Task: find the pressure that gives Ge4TeSe3 (R3m) a lattice parameter c of 9.686 Å, within 0.030 Å. The answer comes from LDA calculations done in CP2K. Only 0, 2, 4 and 8 GPa are possible as settings for the runs.

The first run, at 0 GPa, gives 10.066 Å.

The current result is too high, and pressure usually shortens the lattice parameters. The search therefore continues with 4 GPa, which gives 9.706 Å.

This is within the tolerance, and the search ends after two runs.